Which of 13 crystals of two elements has a minimum direct gap of 8.606 eV, within 0.300 eV? The minimum direct gap is calculated with LDA in PySCF, one candidate at a time. The structures used here come from a prior relaxation with r2SCAN+rVV10.

For each candidate, the mean atomic mass is known in advance. The table lists it.

| candidate | structure | mean atomic mass (u) |
|---|---|---|
| PbBr2 | P3m1 | 122 |
| BN | zinc blende | 12 |
| BS | R-3m | 21 |
| InS | R-3m | 73 |
| GeH4 | C2/c | 15 |
| BN | wurtzite | 12 |
| SnS2 | CdI2 type | 61 |
| GeH4 | P2_12_12_1 | 15 |
| BN | P-6m2 | 12 |
| GeO | P4/nmm | 44 |
| BN | Fmm2 | 12 |
| PbS | Cmcm | 120 |
| HfS2 | CdI2 type | 81 |

Among crystals of two elements, a higher mean atomic mass has mostly gone with a smaller minimum direct gap in earlier results. The search uses this as a guide.

1. The first candidate is SnS2. Its minimum direct gap comes out as 1.594 eV.
2. The value is too low. The candidate BN (zinc blende) has a lower mean atomic mass, 12 u, and its result is 8.706 eV.

The crystal meets the criterion, so no further candidate is needed. Total: two runs.